# Screening crystals of space group R-3 by formation energy

We look for a formation energy of -0.524 eV/atom, to within 0.080 eV/atom, among 10 crystals of space group R-3, calculating the candidates one by one with LDA in CP2K. The following table summarises what earlier calculations tell us about the volume per atom of each candidate.

```
candidate  volume per atom (Å³)
BiI3                       40.4
MgGeSe3                    21.9
MgCdC2O6                   10.1
MgZrB2O6                    9.7
NaBiO3                     14.0
Al3InO6                     9.9
MgGeS3                     18.5
CaGeO3                     11.3
MgAg2C2O6                  10.6
Na2MgC2O6                  10.0
```

For crystals of space group R-3, earlier results suggest that the formation energy is mostly higher where the volume per atom is larger. We let this guide the search. For the first candidate, MgCdC2O6, the calculation gives -1.908 eV/atom. To bring the result up, we choose MgGeSe3, whose volume per atom is larger at 21.9 Å³. The calculation gives -0.474 eV/atom. This is the crystal we were looking for, and the search ends here.